The aim is to find which of 13 crystals of three elements has an electronic permittivity of 4.7 within 0.2. Calculations with PBE in VASP treat the candidates one after the other.

Earlier calculations give the following values of band gap for the candidates.

```json
[
  {"candidate": "SrHfO3 (Imma)", "band gap (eV)": 4.00},
  {"candidate": "YGa3N4 (Pm)", "band gap (eV)": 1.16},
  {"candidate": "LiClO4 (Cmcm)", "band gap (eV)": 5.74},
  {"candidate": "K3NaTe2 (P-4m2)", "band gap (eV)": 2.03},
  {"candidate": "LiNbO3 (P4mm)", "band gap (eV)": 1.95},
  {"candidate": "LuAlO3 (P3m1)", "band gap (eV)": 2.81},
  {"candidate": "Mg2PCl (P3m1)", "band gap (eV)": 1.78},
  {"candidate": "Mg2TiO4 (spinel)", "band gap (eV)": 4.36},
  {"candidate": "Si3SnO8 (P3)", "band gap (eV)": 3.31},
  {"candidate": "Na3ICl2 (P-3m1)", "band gap (eV)": 2.96},
  {"candidate": "Ag3SbS3 (R3c)", "band gap (eV)": 0.94},
  {"candidate": "MgZnTe2 (P-4m2)", "band gap (eV)": 1.48},
  {"candidate": "LaAlO3 (I4/mcm)", "band gap (eV)": 3.57}
]
```

The choice of candidates follows a trend seen in earlier results for crystals of three elements. In these, a larger band gap usually comes with a lower electronic permittivity. Our first calculation, for K3NaTe2, gives 3.7. The result lies below the target, which points to YGa3N4 with its smaller band gap of 1.16 eV. It yields 6.8. A linear estimate from the last two results places the target near a band gap of 1.75 eV. The nearest remaining candidate, Mg2PCl with 1.78 eV, yields 5.4. From a straight line through the two most recent results, the target corresponds to a band gap of about 2.09 eV. The closest remaining crystal is LiNbO3 (1.95 eV), with a result of 4.6. With this result inside the tolerance, the search identifies this crystal and concludes after four runs.